The question is which pressure gives Ru (hcp) a volume per atom of 13.42 Å³, to within 0.01 Å³, and it is answered by PBEsol calculations in CP2K. Calculations are available only at 0, 2, 4 and 8 GPa, so the answer has to be chosen from among these settings.

Starting at 0 GPa, the result is 13.50 Å³. We know that pressure lowers the volume per atom. With the value so far too high, this tells us to continue with 2 GPa, and that run yields 13.42 Å³. With this result inside the tolerance, the search is finished.